**Search over pressure for a target density of ZrSiC2 (R3m)**

Calculations with VASP at the PBEsol level are used to find the pressure at which ZrSiC2 (R3m) has a density of 4.59 g/cm³ ± 0.01 g/cm³. The permitted settings are 0, 2.5, 5 and 7.5 GPa. No other values can be requested.

The first run, at 0 GPa, gives 4.53 g/cm³. The current value is too low. Since pressure raises the density, the next setting is 2.5 GPa, which gives 4.59 g/cm³. This value meets the target within the tolerance, and the search is finished after two runs.